The goal is a density of 4.753 g/cm³ for AlInAs2 (P-4m2), within 0.008 g/cm³. We look for the biaxial strain in the (001) plane that gives it. The runs use PET-OMat-S+D3(BJ) in UPET 0.3.1. Nothing between the listed points is computed. The available settings are -3.6, -2.4, -1.2 and 0 %.

The search begins at -3.6 %, which gives 4.926 g/cm³. The value came out too high. What we know is that stretching a crystal usually lowers its density. So -1.2 % is the sensible next step. It gives 4.808 g/cm³. The last two runs define a straight line. That line reaches the target around -0.1 %. So we go to 0 %, which gives 4.757 g/cm³. That is close enough to the target. The search took three runs.

Every run described above is in the next table. The rows follow the order of the runs.

```
strain (%)  density (g/cm³)
-3.6                  4.926
-1.2                  4.808
0                     4.757
```